# Change in volume per atom of LaInSb (I4_1md) as a function of pressure

At which pressure does the change in volume per atom of LaInSb (I4_1md) reach -2.06 %, within 0.10 %? Calculations with PBE in the unnamed plane-wave code are used to find out. Runs can be done only at 0.5, 1, 1.5 and 2 GPa, and at no other settings.

Run one is at 0.5 GPa and comes out at -1.10 %.

Run one used an extreme setting, and its value was too high. That leaves settings on one side only, and 1 GPa comes next, giving -2.12 %. That falls within tolerance, which finishes the search in two runs.